The density of Ti3NbSi2C2 (Pmm2) should reach 4.870 g/cm³, within 0.006 g/cm³. The biaxial strain in the (010) plane needed for this is found from PBEsol calculations in GPAW 26.7.0. Calculations are available only at the following settings: -0.5, 0, +0.5 and +1 %.

The search begins at +0.5 %, with a result of 4.830 g/cm³.

The result is too low, and because stretching a crystal usually lowers its density, the next setting is 0 %. It yields 4.868 g/cm³. This is within the tolerance, which ends the search after two runs.